Which of 13 point defects in crystals that contain sulfur has a change in volume per atom of 2.4 %, within 0.1 %? The change in volume per atom is calculated with MACE-MPA-0+D3(BJ) in MACE, one candidate at a time. The following table gives each candidate with its distance to the site's neighbours, taken from earlier calculations.

| candidate | crystal structure | defect | mean distance to neighbours (Å) |
|---|---|---|---|
| Ga2SeS | P-6m2 | Cd-doped, cell of 32 atoms | 2.540 |
| W3MoS8 | P-6m2 | P-doped, cell of 36 atoms | 2.415 |
| InSbS | C2/m | Te-doped, cell of 36 atoms | 2.877 |
| PtSnSeS3 | P3m1 | I-doped, −0.8% biaxial strain in the (0001) plane, cell of 24 atoms | 3.023 |
| CuBiSCl2 | Cmcm | Se-doped, cell of 30 atoms | 2.414 |
| Hg5Te2Se2S | Cm | Al-doped, cell of 30 atoms | 2.491 |
| In5AgSe4S4 | P-42m | Zn-doped, cell of 28 atoms | 2.428 |
| Zn4SeS3 | P-43m | In-doped, cell of 32 atoms | 2.509 |
| Cd4Hg2SeS5 | P3m1 | Al-doped, cell of 36 atoms | 2.371 |
| TiSnSeS3 | P3m1 | Bi-doped, cell of 24 atoms | 2.749 |
| ZrSnS4 | P3m1 | Sb-doped, cell of 24 atoms | 2.867 |
| CdS | rock salt | 6.25% Lu | 2.674 |
| WMoSeS3 | P3m1 | 25% Nb | 2.513 |

For point defects in crystals that contain sulfur, earlier results indicate that the change in volume per atom is mostly larger where the distance to the site's neighbours is larger. The choice of candidates follows this. The first candidate is Cd-doped Ga2SeS, with a change in volume per atom of 1.2 %. This lies below the target. With its larger distance to the site's neighbours of 2.674 Å, CdS with 6.25% Lu is calculated next and gives 0.1 %. Contrary to the rule of thumb, CdS with 6.25% Lu lies further from the target. The distance to the site's neighbours alone does not decide the result, and the search goes on. Being below the target, this calls for a larger distance to the site's neighbours. I-doped PtSnSeS3, at 3.023 Å, gives 2.4 %. With a result inside the tolerance, this is the crystal sought, found after three runs.